Which of 13 crystals of space group Cm that contain phosphorus has a shear modulus of 123 GPa, within 1 GPa? The shear modulus is calculated for one candidate at a time, with PET-OMAD-S in UPET 0.3.1. For each candidate, the formation energy has already been calculated. These values are collected in the following table.

| candidate | formation energy (eV/atom) |
|---|---|
| ScAl2B5P8 | -0.208 |
| AlGa2In2As3P2 | -0.299 |
| Ga3SbAsP | -0.255 |
| Al5InP6 | -0.497 |
| Al7As3P4 | -0.506 |
| In6AsP5 | -0.200 |
| Al3Ga2As2P3 | -0.450 |
| Al3In3As5P | -0.309 |
| AlGaSbP | -0.248 |
| Ta2SbPS2 | -0.717 |
| Al2B3P4N | -0.194 |
| TaVWP3 | -0.819 |
| AlGaIn4Sb2P4 | -0.201 |

Earlier results for crystals of space group Cm that contain phosphorus show that those with a higher formation energy mostly have a lower shear modulus. This guides the choice of the next candidate. The calculation for Ta2SbPS2, the first candidate, yields 53 GPa. Since the value lies below the target, TaVWP3 follows, with its lower formation energy of -0.819 eV/atom. It yields 124 GPa. Since this is within the tolerance, this crystal is the one that was looked for.